Searching among crystals of three elements for a chosen minimum direct gap

This search asks which of 12 crystals of three elements reaches a minimum direct gap of 5.4 eV, with a tolerance of 0.1 eV. The calculations use LAK in VASP and treat the candidates one by one. It is important to know that the atomic positions and cell shapes came from an earlier relaxation with PBE. The following table lists the candidates together with their mean atomic mass, which is already known.

| candidate | structure | mean atomic mass (u) |
|---|---|---|
| Si4Ge5Sn | R3m | 59.42 |
| MgSiN2 | Pna2_1 | 20.10 |
| KAg3O2 | P-3m1 | 65.78 |
| Al2Ga3Sb5 | I-4m2 | 87.19 |
| SiGeSn | Pm | 73.14 |
| HfTiO4 | P2_1/m | 48.39 |
| KIO4 | F-43m | 38.33 |
| ScTaO4 | P2_1 | 48.32 |
| Sc2AlN3 | P-3m1 | 26.49 |
| CdSnO3 | Pnma | 55.82 |
| Sr4Bi2O | I4/mmm | 112.06 |
| PbZrO3 | cubic perovskite | 69.28 |

A helpful pattern comes from earlier results for crystals of three elements: when the mean atomic mass is higher, the minimum direct gap is mostly smaller. We use this to decide where to look.

The first candidate is CdSnO3, and the calculation gives a minimum direct gap of 1.6 eV. The result is too low. Following our rule, we turn to Sc2AlN3, which has a lower mean atomic mass of 26.49 u, and obtain 2.5 eV. That falls short of the target, so we move to a lower mean atomic mass and calculate MgSiN2 (20.10 u). The result is 5.4 eV. That is close enough to 5.4 eV, which makes this crystal the one we wanted. We needed three runs to find it.